## Finding the pressure at which BeTe (zinc blende) reaches a target Poisson's ratio

The goal is a Poisson's ratio of 0.258 for BeTe (zinc blende), within 0.002, by adjusting the pressure. The runs below were done with PBEsol in VASP. Only the following settings can be run: 0, 2, 4 and 6 GPa.

A first run at 0 GPa comes out at 0.225.

At an end of the range, the first value was too low. There is nothing further out to try, so the search steps inward to 2 GPa, where the value is 0.243.

From a straight line through the two most recent results, the target should be at about 3.7 GPa. The run at 4 GPa, as close as possible to that, gives 0.259.

That falls within the tolerance around the target, which ends the search.